Calculations with GPAW 26.7.0 at the PBE+D3(BJ) level are used to find the biaxial strain in the (0001) plane at which AuBSe2 (P3m1) has a volume per atom of 17.558 Å³ ± 0.070 Å³. The permitted settings are -4.5, -3, -1.5 and 0 %. No other values can be requested.

A first calculation at 0 % gives 19.052 Å³.

-1.5 % is chosen next. The value so far is too high, and stretching a crystal usually gives it more volume. The run with -1.5 % gives 18.569 Å³.

The last two runs, joined by a straight line, give an estimate of -4.6 %. At -4.5 %, the nearest setting available, the result is 17.583 Å³.

The result matches 17.558 Å³ within the tolerance. The search ends after three runs.

The runs described above are listed below in the order in which they were made.

| strain (%) | volume per atom (Å³) |
|---|---|
| 0 | 19.052 |
| -1.5 | 18.569 |
| -4.5 | 17.583 |